Here the question is which of 11 crystals that contain magnesium gives a density of 6.1 g/cm³. A deviation of 0.1 g/cm³ is allowed. The density is calculated candidate by candidate, using PBEsol in VASP.

The table lists the mean atomic mass of each candidate. These values are already known.

```
candidate            mean atomic mass (u)
MgGaIn2 (F222)                         81
KMgScH6 (P-6m2)                        13
Mg7CdO8 (P3m1)                         26
MgGeSbN (P3m1)                         58
Mg4Ag4Sb3As (P-43m)                    81
MgMoO4 (I4_1/amd)                      31
MgCd6O7 (C2/m)                         58
Mg3Ag2P2Te (P4/mmm)                    60
MgCdCu2O4 (R3m)                        41
MgSi2GeP4 (I-4)                        35
MgZn3Se2S2 (Cmm2)                      55
```

Among crystals that contain magnesium, a higher mean atomic mass mostly goes with a higher density. Earlier results show this. We use it to pick the next candidate.

First comes MgGeSbN. Its result is 4.7 g/cm³. That is too low. So the next crystal should have a higher mean atomic mass. The choice is MgGaIn2, with a mean atomic mass of 81 u. It gives 6.1 g/cm³. That is close enough to 6.1 g/cm³. So this crystal is the answer. It took two runs.